### Finding the pressure that gives Li2CuBi (Heusler) the right density

At what pressure does Li2CuBi (Heusler) arrive at a density of 8.8 g/cm³, give or take 0.1 g/cm³? The search below answers this with PBEsol calculations in GPAW. Runs are available at 0, 4, 8, 12 and 16 GPa and at no other settings.

Starting at 12 GPa, the calculation returns 8.5 g/cm³. It is known that pressure raises the density. Since the value found so far is too low, the search shifts accordingly to 16 GPa, where the result is 8.9 g/cm³. This is within the tolerance of the target value, so no further runs are needed. To reach exactly 8.8 g/cm³, interpolation between the runs points to about 15.00 GPa.